## MnCoGe2 (P6/mmm): share of Co replaced by Ir required for a given maximum zone-centre vibration frequency

At which share of Co replaced by Ir does the maximum zone-centre vibration frequency of MnCoGe2 (P6/mmm) come to 300.53 cm⁻¹, within 4.00 cm⁻¹? This is determined by calculations with MACE-MPA-0 in MACE 0.3.16. The available settings are limited to 0, 33.3, 66.7 and 100 %, and no runs are possible in between.

The initial calculation is made at 66.7 % and returns 273.27 cm⁻¹.

The value falls short of the target. To establish which way to go, a run at 33.3 % follows. It gives 301.75 cm⁻¹.

This agrees with the target within tolerance, which ends the search.

Exactly 300.53 cm⁻¹ would correspond to about 34.7 %, by interpolation between runs.